Finding a crystal with a given effective electron mass among crystals of space group C2

We now ask which of 15 crystals of space group C2 has an effective electron mass of 0.89 mₑ, within 0.06 mₑ, calculating the effective electron mass for one candidate at a time with PBEsol in VASP 6.6.1. The table below gives the band gap of every candidate, taken from earlier calculations.

| candidate | band gap (eV) |
|---|---|
| Al2Ga2SbAsP2 | 0.864 |
| Al2Cu2SeS3 | 1.514 |
| Zr2Zn2Cu3AgSe8 | 0.717 |
| GeC3O8 | 4.201 |
| BaLaBiH8 | 0.842 |
| ZrSi2Ge3N8 | 1.712 |
| LiAgP2S6 | 1.181 |
| Si2GePbO8 | 1.969 |
| Zr3Ge3N8 | 1.512 |
| Cd6TeSe3S2 | 0.537 |
| AlGa3Cd2Se8 | 1.462 |
| TiSi3O8 | 4.449 |
| Pb3P2O8 | 3.621 |
| Ta2AsPO10 | 3.642 |
| Ge3Sn3N8 | 0.564 |

Since earlier results for crystals of space group C2 mostly pair a larger band gap with a larger effective electron mass, we can use the band gap to steer the search among these candidates. The search opens with ZrSi2Ge3N8, whose calculated effective electron mass is 0.35 mₑ. As the last result is too low, we pick Pb3P2O8, whose band gap of 3.621 eV is larger, and find 0.73 mₑ. If we draw a straight line through the last two results, the target falls at a band gap of roughly 4.425 eV. The closest remaining candidate is TiSi3O8, at 4.449 eV, which yields 4.75 mₑ. By a linear estimate from the last two results, the target should lie at a band gap of about 3.654 eV. The candidate left that comes nearest is Ta2AsPO10, with 3.642 eV, and its result is 0.89 mₑ. That falls within the tolerance, so the search ends here with this crystal after four runs.